We want to know the biaxial strain in the (0001) plane at which ZrSnSe3S (P3m1) has a minimum direct gap of 1.355 eV, to within 0.008 eV. The runs below were done with r2SCAN+D3(BJ) in VASP. Results can be looked up for the settings -2.4, -1.2, 0, +1.2 and +2.4 %, but not for any intermediate setting.

The first run, at 0 %, gives 1.292 eV. This value is too low. With only one run we cannot tell in which direction to move, so we try -1.2 % next and get 1.214 eV. The last two runs, joined by a straight line, point to about +1.0 %. The nearest available setting is +1.2 %. It gives 1.355 eV. That is close enough to the target of 1.355 eV, and the search ends after three runs.